Finding which of the 14 crystals that contain silicon has a density of 8.1 g/cm³, within 0.2 g/cm³, meant calculating the candidates one after the other, which I did with PBE in GPAW 26.7.0. I started from the known mean atomic mass of each candidate, listed in the table below.

| candidate | mean atomic mass (u) |
|---|---|
| ZnCdSi (P-6m2) | 68.62 |
| TiRu2Si (P4/mmm) | 69.52 |
| SiGe3 (P3m1) | 61.49 |
| V2GaAg4Si (R-3m) | 78.90 |
| Co8Si3Ge5 (R3) | 57.43 |
| Zr2Ti2Si3Ge (Pm) | 54.38 |
| Ni2SiGe (Pmn2_1) | 54.53 |
| CrWSiN (Pmm2) | 69.48 |
| W3Si5Ge (Fmm2) | 84.95 |
| Ni4Si3Ge (Pm) | 48.96 |
| Al3Si (P6_3/mmc) | 27.26 |
| PdPt3Si4 (Pm) | 100.50 |
| BaSi2 (P6/mmm) | 64.50 |
| NiSi (NiAs type) | 43.39 |

The choice was guided by earlier results for crystals that contain silicon, where those with a higher mean atomic mass mostly also have a higher density.

To begin with I took PdPt3Si4, which gave 10.9 g/cm³.

Being too high, the result pointed to a crystal with a lower mean atomic mass. That was V2GaAg4Si, at 78.90 u, with a result of 8.0 g/cm³.

This is therefore the crystal the search was meant to find, reached after two runs.